Finding the strain along [001] under uniaxial stress that gives ZrNiSi2 (Pmn2_1) a chosen volume per atom

We seek the strain along [001] under uniaxial stress at which ZrNiSi2 (Pmn2_1) has a volume per atom of 14.289 Å³, to within 0.020 Å³, and we use PBE in VASP 6.6.1 to find it. We can run the calculation only at -3, -1.5, 0, +1.5 and +3 %.

The search opens with a run at 0 %. It yields 14.491 Å³. So far the value is too high. Given that stretching a crystal usually gives it more volume, the search turns to -3 %, where the calculation yields 14.289 Å³. With 14.289 Å³ at -3 %, we reach the target. The search takes two runs in all.